Finding a crystal of the desired elastic constant C11 among crystals of space group P-6m2

The search covered 13 crystals of space group P-6m2, and the aim was an elastic constant C11 of 604.22 GPa, within 20.00 GPa. The elastic constant C11 was obtained for each candidate in turn with PET-OMat-S in UPET 0.3.1.

Earlier calculations had already given the volume per atom for every candidate. These values are collected below.

| candidate | volume per atom (Å³) |
|---|---|
| Al5Co3Rh2 | 14.1 |
| Ta2W3CN4 | 10.7 |
| Co3Cu5Ru2 | 12.0 |
| Cr3Fe3Pb2 | 14.8 |
| Co2GeP | 12.8 |
| Sc2TlBi3 | 31.3 |
| Ca3Se2S | 25.7 |
| Fe7Ru | 10.8 |
| VMoN2 | 9.4 |
| Sr2Cd5Pt5 | 21.8 |
| In2Ni3Pd | 16.6 |
| Ta2MoCN2 | 10.8 |
| FePt9 | 15.4 |

Previous results had indicated that, among crystals of space group P-6m2, a larger volume per atom usually meant a lower elastic constant C11, and candidates were chosen with this in view.

A first calculation, for FePt9, gave an elastic constant C11 of 303.32 GPa. Since the result was too low, the search moved to Ta2W3CN4, a crystal with a smaller volume per atom of 10.7 Å³. Its value was 579.62 GPa. The value lay below the target. The next candidate therefore had a smaller volume per atom: VMoN2, with 9.4 Å³, which gave 591.73 GPa. With this, the crystal in question had been found, and the search concluded.